For NbN (I4_1md), the goal is an in-plane stress of -11.543 GPa within 2.000 GPa, and the biaxial strain in the (100) plane that gives it is sought through PBE calculations in VASP. Only the settings -2, -1, +1 and +2 % were available for the runs.

Starting at +1 %, the calculation gives 7.016 GPa.

It is known that more stretching needs more tensile stress. With the current value too high, this points to -2 %, and the result there is -15.821 GPa.

Linear estimation from the last two runs gives about -1.4 %. At -1 %, the closest setting available, the result is -7.607 GPa.

None of the settings meets the tolerance. The results for -2 % and -1 %, which are neighbours, lie on either side of -11.543 GPa. Closest is -1 % with -7.607 GPa, and linear interpolation between the two places the target near -1.5 %.